Using PBE in the unnamed code, we look for the pressure at which Si3C (R3m) reaches a change in volume per atom of -12.51 %, allowing 0.60 % either way. Only a fixed set of settings is available for runs, namely 5, 10, 15 and 20 GPa.

We start at 20 GPa and get -18.11 %. With the first run at one end of the range and its value too low, the remaining choices all lie on one side. Running 10 GPa gives -9.65 %.

A linear estimate from the last two runs gives about 13.4 GPa. The nearest setting we can use is 15 GPa, and it gives -12.74 %. With that, the result is inside the tolerance and no further runs are needed.

Here are all the runs described above, in the order we did them:

```json
[
  {"pressure (GPa)": 20, "change in volume (%)": -18.11},
  {"pressure (GPa)": 10, "change in volume (%)": -9.65},
  {"pressure (GPa)": 15, "change in volume (%)": -12.74}
]
```